The question here is which share of Ga replaced by Al brings the volume per atom of Ga2CO (R3m) to 11.7 Å³ within 0.1 Å³. It is answered with PBE+D3(BJ) calculations in CP2K. The choice is limited to 0, 25, 50, 75 and 100 %, because runs were possible only at these settings.

We start at 50 %, which gives 12.1 Å³. Too high so far, and with only one run the direction is not known. A second run at 0 % gives 12.7 Å³. From a straight line through the last two runs, the target should be reached near 83 %. The run at 75 %, the nearest available setting, gives 11.7 Å³. The result lies close enough to 11.7 Å³ to count as a match, and the search stopped here.